# Determination of the biaxial strain in the (0001) plane at which BaTiO3 (R3m) attains a specified minimum direct gap

The aim is a minimum direct gap of 4.49 eV (tolerance 0.03 eV) for BaTiO3 (R3m), to be reached by adjusting the biaxial strain in the (0001) plane. All runs are carried out with ABINIT at the G0W0@LDA level. The calculations were performed on structures previously relaxed at the PBE level. No settings other than -2.4, -1.2, 0, +1.2 and +2.4 % are available for runs.

A first calculation is made at 0 %, with the result 4.67 eV. This is too high. Since one run does not show which direction to take, a second run is made at +2.4 %, giving 4.93 eV. From a straight line through the two latest points, the target is expected at about -1.7 %. A run at -1.2 %, the nearest possible setting, gives 4.50 eV. The target of 4.49 eV is thus reached within the tolerance, and the search ends here.